Setting the Poisson's ratio of NaCl (rock salt) by adjusting the share of Na replaced by Cs

Which share of Na replaced by Cs brings the Poisson's ratio of NaCl (rock salt) to 0.285, give or take 0.002? The calculations below, done with PBEsol in Quantum ESPRESSO 7.5, settle it. Runs were only possible at 0, 25, 75 and 100 %, so the answer is limited to those points.

First try: 100 %, which gives 0.304. With the first run at the end of the range already too high, the search could only move one way. Running 75 % gave 0.302.

Right direction, not far enough. Going further to 25 % gives 0.286. Close enough: the result is within tolerance, and three runs were needed in total.